The task is to find the biaxial strain in the (010) plane at which SiGeSn2O8 (Cmm2) has a mean nearest-neighbour distance of 1.872 Å, within 0.002 Å. Calculations with MACE-MPA-0 in MACE 0.3.16 provide the answer. You can run the calculation only at -1.5, 0, +1.5 and +3 %.

Run one uses 0 % and returns 1.887 Å. So far the result is too high. We know that stretching a crystal usually moves its atoms apart. This tells us which side to search, and the next run uses -1.5 %, which gives 1.873 Å. With this result the search is complete.